### Finding the share of S replaced by Se that gives TaNbWS6 (Cm) a chosen formation energy

Task: find the share of S replaced by Se at which TaNbWS6 (Cm) has a formation energy of -0.877 eV/atom, give or take 0.020 eV/atom. Each run uses PBE+D3(BJ) in VASP 6.6.1. The available settings are 0, 33.3, 66.7, 83.3 and 100 %. No others can be run.

To begin, we take 100 %. This yields -0.745 eV/atom. Starting at an extreme setting gave a value that was too high. Only one direction is now open. The next run uses 66.7 % and returns -0.865 eV/atom. This meets the target of -0.877 eV/atom. We stop here.